Which crystal, of 11 crystals that contain selenium, reaches a minimum direct gap of 2.5 eV, within 0.1 eV? Candidates are calculated singly with LDA in FLEUR. The crystal structures were relaxed beforehand with PBE. The table lists the known mean atomic mass for each candidate.

| candidate | structure | mean atomic mass (u) |
|---|---|---|
| Mg2SeS | P3m1 | 39.9 |
| CdPb2Te2Se | P-3m1 | 143.5 |
| SnPb2Te2Se | P-3m1 | 144.5 |
| Zn3Pb5SeS7 | P3m1 | 96.0 |
| MgCd3Te2Se2 | P3m1 | 96.8 |
| ZnSe | zinc blende | 72.2 |
| BaCu2Se2 | I4/mmm | 84.5 |
| Pb2SeS | Pmmm | 131.4 |
| Ca2SeS | P-6m2 | 47.8 |
| MgZnSe2 | R-3m | 61.9 |
| AlAgSe2 | I-42d | 73.2 |

In earlier results for crystals that contain selenium, mean atomic mass and minimum direct gap mostly move in opposite directions. A candidate with a higher mean atomic mass is therefore expected to have a smaller minimum direct gap.

AlAgSe2 comes first. Its minimum direct gap is 0.9 eV. Below the target. Mg2SeS has a lower mean atomic mass, 39.9 u, and gives 2.5 eV. With 2.5 eV, Mg2SeS meets the target of 2.5 eV.